Finding a crystal with a target elastic constant C11 among crystals of space group P-3m1 that contain nitrogen

The question here is which of 12 crystals of space group P-3m1 that contain nitrogen has an elastic constant C11 of 521.75 GPa, within 10.00 GPa. The elastic constant C11 was calculated with MACE-MPA-0 in MACE 0.3.16, for one candidate at a time. Below, the candidates are listed together with their volume per atom from earlier calculations.

\begin{tabular}{lr}
\hline
candidate & volume per atom (Å³) \\
\hline
Ti3CN2 & 9.75 \\
LaSc2N3 & 13.58 \\
Hf2CN4 & 12.24 \\
Hf8Al2C3N3 & 14.02 \\
Zr2TiN3 & 11.36 \\
Hf4Ru2BN & 15.40 \\
Li2SnN2 & 10.35 \\
AlIn2N3 & 11.49 \\
LuSc2N3 & 12.15 \\
Ti4CN3 & 9.92 \\
Zr8Al2C3N3 & 14.77 \\
Ti8Al2C3N3 & 11.72 \\
\hline
\end{tabular}

The choice is guided by earlier results for crystals of space group P-3m1 that contain nitrogen: those with a larger volume per atom mostly have a lower elastic constant C11.

The search begins with Zr2TiN3. Its elastic constant C11 is 423.75 GPa. The result falls short of the target, which points to a crystal with a smaller volume per atom. For Ti3CN2, with 9.75 Å³, the value is 525.08 GPa. This crystal satisfies the target of 521.75 GPa, which ends the search.